## Search among crystals of space group C2/m that contain silicon for a wanted volume per atom

Aim: among 15 crystals of space group C2/m that contain silicon, find one with a volume per atom of 14.5 Å³, within 0.3 Å³. Candidates are calculated one by one with PBEsol in VASP. Candidates with their known mean atomic mass:

```
candidate  mean atomic mass (u)
CoSi                         44
Ru2W3Si10                    69
Hf8Si7Ge                    106
Ti3SiO8                      25
Pd4SiGe                      88
Pt4SiGe                     147
Ni4SiGe                      56
TiTaSi4                      57
Y2AlSi2Pb                    78
W3Si4Ge2                     90
Zn4SiSnO8                    38
HgSiO3                       55
CoNi3Si8                     38
W3MoSi8                      73
In4SiO8                      47
```

Earlier results for crystals of space group C2/m that contain silicon show that a higher mean atomic mass mostly goes with a larger volume per atom. This guides the choice of the next candidate.

First candidate: HgSiO3, with a volume per atom of 11.7 Å³. Being below the target, this result points to a crystal with a higher mean atomic mass. Pd4SiGe, whose mean atomic mass is 88 u, gives 15.6 Å³. A linear estimate through the last two points gives a mean atomic mass of about 79 u. Candidate Y2AlSi2Pb (78 u) is nearest and gives 21.3 Å³. Against the rule of thumb, Y2AlSi2Pb lands further from the target. The mean atomic mass alone does not decide the result. Since the value is above the target, Ni4SiGe follows, with its lower mean atomic mass of 56 u. It gives 12.6 Å³. From a linear estimate the target lies at a mean atomic mass of about 61 u. TiTaSi4, with 57 u, comes nearest of those left and gives 14.3 Å³. The target was 14.5 Å³, and this crystal meets it. Search stopped after five runs.